**Biaxial strain in the (0001) plane needed for a chosen mean nearest-neighbour distance in NaS (P6_3/mmc)**

This search uses PET-OMat-S in UPET 0.3.1 to find out at which biaxial strain in the (0001) plane the mean nearest-neighbour distance of NaS (P6_3/mmc) comes to 2.5702 Å, within 0.0020 Å. For this, the options are 0, +1, +2 and +3 %, with nothing outside that list.

We start at +2 %, which gives 2.5587 Å.

So far the result is too low, and stretching a crystal usually moves its atoms apart. That points to +3 %, and the run there gives 2.5691 Å. Close enough to 2.5702 Å, so no further runs are needed.